Which of 16 crystals of space group Imm2 has an effective electron mass of 0.773 mₑ, within 0.030 mₑ? We calculate the effective electron mass with PBE in VASP, one candidate at a time. The following table collects the band gap of the candidates, as earlier calculations give it.

```
candidate,band gap (eV)
Li3SiC2,1.09
Zr3Ge3N8,0.74
LuYGaN3,1.18
SiC2,1.12
ScAlBi2O6,1.71
Ge3SnSe2S2,0.47
Ga7AsP6,1.28
Zn5TeSe3S,0.95
BaCaTi2O6,2.46
BaSrTi2O6,2.17
Ga4InN5,0.84
Zn2CdHg2S5,0.55
BaMgMnO3,1.04
Zn3TeSeS,0.98
SrAl2SnO6,1.29
Mg2Zn2SiSnO8,1.77
```

Among crystals of space group Imm2, a larger band gap mostly goes with a larger effective electron mass, as earlier results show. The search uses this to choose its candidates. For Ge3SnSe2S2, the first candidate, the calculated effective electron mass is 0.183 mₑ. Since the value is too low, we choose ScAlBi2O6, with a larger band gap of 1.71 eV. The calculation gives 0.668 mₑ. Joining the last two results by a straight line, we expect the target at a band gap of about 1.98 eV. BaSrTi2O6, at 2.17 eV, lies nearest and gives 0.769 mₑ. That matches the target of 0.773 mₑ, and the search stops after three runs.